Target: a density of states near the Fermi level of 0.74 states/eV per atom, within 0.05 states/eV per atom. Candidates: 13 crystals of space group Fm-3m. Each is calculated with PBEsol in FLEUR, one at a time. The crystal structures were relaxed beforehand with PBE. We already have the mean atomic mass for every candidate, as follows.

```
candidate,mean atomic mass (u)
Li3In,33.9
Fe3Si,48.9
Ni3Pt,92.8
TiMoPb2O6,65.4
Ba2TiRuO6,52.0
YCd3,106.5
Os3Si,149.7
Y2MnFeO6,38.5
Mo3Si,79.0
La2MnFeO6,48.5
TaNb3,114.9
ZnPb3,171.7
Ba2CoMoO6,52.6
```

For crystals of space group Fm-3m, a higher mean atomic mass mostly goes with a higher density of states near the Fermi level. The choice of candidate follows this.

1. The search begins with Ni3Pt. The calculated density of states near the Fermi level is 1.81 states/eV per atom.
2. To bring the value down, a crystal with a lower mean atomic mass is chosen. This is Li3In (33.9 u), which gives 0.40 states/eV per atom.
3. A linear estimate from the last two results gives a mean atomic mass of about 48.1 u. The closest remaining candidate is La2MnFeO6 (48.5 u), which gives 0.25 states/eV per atom.
4. For La2MnFeO6, the value moved the wrong way. The mean atomic mass is therefore not the only factor. The search goes on. To bring the value up, a crystal with a higher mean atomic mass is chosen. This is Mo3Si (79.0 u), which gives 0.72 states/eV per atom.

This crystal is the one that was looked for.